Finding a crystal with a chosen effective electron mass among crystals that contain lead

The question in this section is which of 15 crystals that contain lead has an effective electron mass of 0.173 mₑ, to within 0.020 mₑ. The effective electron mass was calculated one candidate at a time with LDA in VASP.

Earlier calculations give the minimum direct gap for every candidate, as shown in the following table.

```
candidate            structure  minimum direct gap (eV)
Ca2ZrPbO6               P4/mmm                    2.616
RbNaPb2Cl6              P4/mmm                    1.532
ZrTi2Pb3O9                  Cm                    2.341
CsPbBr3       cubic perovskite                    1.159
BaSrZrPbO6                Pmmm                    2.198
BaZr2PbO6                   Pm                    3.431
ZrSn2Pb3O9              P4/mmm                    2.548
HfAl2PbO6                  R32                    3.093
HfTi2Pb3O9                  Cm                    2.314
Sr2ZrPbO6                Fm-3m                    2.830
SrCaPb2O6                I-42m                    0.326
HfSiGePbO8                 P-1                    1.394
PbZrO3        cubic perovskite                    2.341
HfSnPb2O6               P4/mmm                    2.447
Mg3Pb5Te6Se2                Cm                    0.678
```

For crystals that contain lead, earlier results suggest that a larger minimum direct gap usually goes with a larger effective electron mass. This trend helped to decide which candidate to try next.

The calculation for HfSiGePbO8, the first candidate, gives 0.358 mₑ.

Since the result is too high, I moved to Mg3Pb5Te6Se2, whose minimum direct gap is smaller at 0.678 eV, and this gives 0.247 mₑ.

The value is above the target, so the next candidate has a smaller minimum direct gap. This is SrCaPb2O6 (0.326 eV), which gives 0.183 mₑ.

As this falls within the tolerance, this crystal is the one sought, and no further crystals were examined.